Which of 15 crystals that contain indium has a minimum direct gap of 4.5 eV, within 0.1 eV? We calculate the minimum direct gap one candidate at a time with HSE06 in the unnamed plane-wave code.

For each candidate, we already know the volume per atom from previous calculations. The table collects these values.

\begin{tabular}{lrr}
\hline
candidate & structure & volume per atom (Å³) \\
\hline
InHgPSe & R3m & 27.34 \\
CaInAgSe3 & Cm & 30.69 \\
InAu2BS4 & I-4 & 19.83 \\
In2S3 & R-3c & 22.13 \\
AlIn3As4 & P3m1 & 27.03 \\
InCdAgSe3 & Cm & 28.57 \\
YInCO & P6\_3mc & 15.54 \\
InBi2BrO4 & P4/mmm & 16.82 \\
GaInAu2S4 & I-4 & 22.72 \\
InAgSe2 & I-42d & 28.28 \\
InBiO3 & R3c & 14.64 \\
InAuO2 & P6\_3/mmc & 14.74 \\
InAgS2 & I-42d & 24.82 \\
LiInSeS & I2\_12\_12\_1 & 24.48 \\
Al5InP6 & C222 & 21.28 \\
\hline
\end{tabular}

The choice of candidates follows earlier results for crystals that contain indium, in which those with a larger volume per atom mostly show a smaller minimum direct gap.

We start with GaInAu2S4, which gives 0.7 eV.

This is too low, so we move to a crystal with a smaller volume per atom: InBiO3, with 14.64 Å³. It gives 4.5 eV.

This is the crystal we look for, and no further candidates are needed.